We ask at which pressure the lattice parameter b of ZrMoS4 (Cmmm) reaches 8.49 Å, within 0.01 Å. PET-OMAD-S calculations in UPET 0.3.1 answer this. Calculations are available only at 0, 1, 2 and 3 GPa.

The search begins at 0 GPa, with a result of 8.52 Å. The current result is too high. It is known that pressure usually shortens the lattice parameters. The search therefore moves to 2 GPa, which gives 8.46 Å. A linear estimate from the last two runs gives about 1.0 GPa. We run at 1 GPa, the closest setting, and obtain 8.49 Å. The target is reached within the tolerance. In total, three runs were made.

All runs described above are listed below in order.

| pressure (GPa) | b (Å) |
|---|---|
| 0 | 8.52 |
| 2 | 8.46 |
| 1 | 8.49 |